# Si4Ge5Sn (I-4): adjusting strain along [001] under uniaxial stress to reach a required transverse strain

In this example, runs with r2SCAN in VASP 6.6.1 are made at different settings of strain along [001] under uniaxial stress until the transverse strain of Si4Ge5Sn (I-4) lies within 0.04 % of -0.43 %. The admissible settings are -1.6, -0.8, +0.8 and +1.6 %, and no values between them are computed.

At -0.8 %, the starting point, the result is 0.22 %. Result so far: too high. Physical basis for the next step: a crystal that is stretched in one direction usually shrinks across it. Next setting: +0.8 %, giving -0.21 %.

The last two results, joined by a straight line, meet the target at about +1.62 %. At +1.6 %, the available setting closest to this, the result is -0.41 %. This meets the target: at +1.6 %, the value is -0.41 %. The search took three runs.

In order of execution, the runs described above are as follows.

| strain (%) | transverse strain (%) |
|---|---|
| -0.8 | 0.22 |
| 0.8 | -0.21 |
| 1.6 | -0.41 |